Search for a target electron affinity among films that contain selenium

Which of 8 films that contain selenium comes to an electron affinity of 4.14 eV, within 0.02 eV, was determined through successive PBE calculations in VASP, one candidate per run. All calculations start from geometries that had been relaxed with PBEsol. Values of the band gap from earlier calculations are available for all candidates and are given in the table.

```json
[
  {"candidate": "Mg2Zn2TeSe3(11-20)", "crystal structure": "–", "film": "8 Å, Te at the surface", "band gap (eV)": 2.2},
  {"candidate": "Be3CdSeS3(11-20)", "crystal structure": "R3m", "film": "9.0 Å", "band gap (eV)": 1.8},
  {"candidate": "RbBSe3(010)", "crystal structure": "P2_1/c", "film": "6.1 Å", "band gap (eV)": 1.9},
  {"candidate": "Sc2TeSeO(11-20)", "crystal structure": "R3m", "film": "3.7 Å", "band gap (eV)": 1.4},
  {"candidate": "ZnSe(10-10)", "crystal structure": "wurtzite", "film": "13.8 Å", "band gap (eV)": 1.7},
  {"candidate": "GePb4Te4Se(11-20)", "crystal structure": "R3m", "film": "4.4 Å", "band gap (eV)": 1.0},
  {"candidate": "Cd2SeS(11-20)", "crystal structure": "P3m1", "film": "4.2 Å", "band gap (eV)": 2.3},
  {"candidate": "SnPb4TeSe4(11-20)", "crystal structure": "R3m", "film": "8.7 Å", "band gap (eV)": 0.8}
]
```

The choice was guided by earlier results for films that contain selenium, in which a larger band gap usually accompanied a smaller electron affinity.

The initial candidate, Be3CdSeS3(11-20), has a calculated electron affinity of 3.61 eV. The result lies below the target, and the search moves to a smaller band gap. For Sc2TeSeO(11-20) (1.4 eV) the calculation yields 4.14 eV. Its result meets the target of 4.14 eV within the tolerance, which identifies it as the crystal sought.